Task: find the strain along [0001] under uniaxial stress at which the transverse strain of Co2Ni2CuPd (P3m1) reaches 0.28 %, within 0.05 %. Calculations with EAM in LAMMPS 22 Jul 2025 answer this. The available settings are limited to -2, -1, +1 and +2 %. No other values can be run.

Starting at +2 % gives -0.47 %.

The current value is too low, and a crystal that is stretched in one direction usually shrinks across it. The search therefore moves to -1 %. The result there is 0.27 %.

The result lies within the tolerance, and no further runs are needed.